**Screening crystals that contain phosphorus for a target minimum direct gap**

The search covers 13 crystals that contain phosphorus, looking for one with a minimum direct gap of 2.5 eV, within 0.1 eV. Each candidate is calculated separately with r2SCAN in the unnamed code. The atomic positions and cell shapes were taken from PBE relaxations done beforehand. What is known in advance is the mean atomic mass of each candidate, given in the following table.

| candidate | structure | mean atomic mass (u) |
|---|---|---|
| AlInP2 | R3m | 51 |
| In3As2P | Imm2 | 88 |
| In5AsP4 | Imm2 | 77 |
| AlPO4 | P3_121 | 20 |
| GaIn5P6 | Cm | 69 |
| Al2AsP | R3m | 40 |
| AlGa2In3P6 | Cm | 58 |
| Ga7As6P | R3m | 69 |
| Ga5AsP4 | R3m | 55 |
| In5As2P3 | Cm | 82 |
| AlIn2P3 | P3m1 | 58 |
| Al5GaP6 | P31m | 33 |
| Zn3P2 | P4_2/nmc | 52 |

The search is guided by earlier results for crystals that contain phosphorus, in which a higher mean atomic mass usually came with a smaller minimum direct gap.

Calculated first, AlPO4 yields a minimum direct gap of 6.3 eV. The result is too high. Aiming lower, we pick a candidate with a higher mean atomic mass, namely GaIn5P6 with 69 u, and obtain 1.0 eV. If the last two results are joined by a straight line, the target falls at a mean atomic mass of roughly 55 u. Of the remaining crystals, Ga5AsP4 (55 u) is nearest, and it yields 1.6 eV. A straight-line estimate from the last two runs calls for a mean atomic mass of around 34 u. Next comes Al5GaP6, the nearest remaining candidate at 33 u, which gives 2.6 eV. This crystal meets the target, and the search stops here.